The question is which of 10 crystals of space group P6_3mc has a mean nearest-neighbour distance of 2.534 Å, to within 0.030 Å. The mean nearest-neighbour distance is calculated for one candidate at a time with PBEsol in VASP 6.6.1. The mean atomic mass of every candidate is already known and is listed below.

| candidate | mean atomic mass (u) |
|---|---|
| In3As2P | 88 |
| MgHgSe2 | 96 |
| LaAuGe | 136 |
| Hg3AsSe4I | 124 |
| Al2BN3 | 18 |
| MgHgS2 | 72 |
| MgZn4O5 | 37 |
| MgHgTe2 | 120 |
| Sr2Li2AlSn | 56 |
| Cd4HgS5 | 81 |

As a guide: in earlier results for crystals of space group P6_3mc, a higher mean atomic mass usually came with a larger mean nearest-neighbour distance. Starting with Hg3AsSe4I: 2.580 Å. Too high. Moving to a lower mean atomic mass, we try MgHgTe2 (120 u), which gives 2.797 Å. MgHgTe2 went the wrong way, contrary to the rule of thumb. Clearly mean atomic mass does not settle the matter on its own, and we carry on. As the result is above the target, the next candidate should have a lower mean atomic mass. In3As2P, at 88 u, comes out at 2.592 Å. By a linear estimate the target sits at a mean atomic mass of about 79 u, so the next candidate is Cd4HgS5, with 81 u, the nearest of those left. Result: 2.529 Å. This is the crystal we were looking for, so the search stops here.